## A survey of crystals with the fluorite structure for a prescribed lattice parameter a

Among 14 crystals with the fluorite structure, a crystal is sought with a lattice parameter a of 5.61 Å, within a tolerance of 0.06 Å. The lattice parameter a of each candidate is calculated in turn with PET-MAD-S 1.6, using UPET 0.3.1.

Known values of the mean atomic mass for all candidates are collected in the table below.

```
candidate  mean atomic mass (u)
CoSi2                        38
TaAl2                        78
SbO2                         51
CaF2                         26
CdF2                         50
ZrO2                         41
HfO2                         70
GeO2                         35
BaI2                        130
RuSi2                        52
TiO2                         27
HfSi2                        78
TiSi2                        35
ZrH2                         31
```

Previous results for crystals with the fluorite structure indicate that the lattice parameter a is mostly larger where the mean atomic mass is higher. This relation informs the selection.

The search begins with TaAl2, whose lattice parameter a is calculated to be 6.22 Å.

This result is too high, so a crystal with a lower mean atomic mass is taken next: SbO2, with a mean atomic mass of 51 u. It gives 5.28 Å.

A linear estimate from the last two results suggests a mean atomic mass of roughly 60 u. Among the candidates left, RuSi2 (52 u) is nearest, and its calculation yields 5.63 Å.

The result matches the target of 5.61 Å, so this crystal is the one sought.